Which of these 11 point defects in crystals that contain boron has a defect formation energy of 4.016 eV, within 0.300 eV? I answered this with PBEsol calculations in GPAW, one candidate after another. Earlier calculations give the following outward shift of the neighbours for the candidates:

| candidate | crystal structure | defect | mean outward shift of neighbours (Å) |
|---|---|---|---|
| WMoB4 | P-3m1 | Mo vacancy, cell of 47 atoms | -0.04 |
| B2PN | P3m1 | B vacancy (3-fold site), cell of 35 atoms | 0.37 |
| BP | zinc blende | B vacancy, cell of 31 atoms | -0.01 |
| MgScB4 | Pmmm | Sc-on-Mg antisite, cell of 24 atoms | -0.02 |
| CrB2 | P6/mmm | B vacancy, cell of 23 atoms | -0.06 |
| B3SbAs2 | P3m1 | As vacancy (site 1 of 2), cell of 23 atoms | 0.73 |
| Hf4BC3 | Pm-3m | Hf vacancy (next to 6 C), cell of 31 atoms | 0.10 |
| NbMoB4 | P6/mmm | Mo-on-Nb antisite, cell of 24 atoms | -0.01 |
| MgTiB2O6 | R-3 | Mg-on-Ti antisite, cell of 40 atoms | 0.10 |
| YB2C2 | P4/mbm | C vacancy, cell of 39 atoms | 0.07 |
| AlBN2 | P3m1 | B-on-Al antisite (site 2 of 2), −2% biaxial strain in the (0001) plane, cell of 32 atoms | -0.19 |

Among point defects in crystals that contain boron, a larger outward shift of the neighbours has mostly gone with a higher defect formation energy in earlier results, so I let that guide which candidate to try.

For the Mo vacancy in WMoB4, the first candidate, I get 3.320 eV. The result is too low. Next is the B vacancy in BP, whose outward shift of the neighbours is larger at -0.01 Å, and it gives 3.900 eV. I stopped here, since this crystal fits the target of 4.016 eV.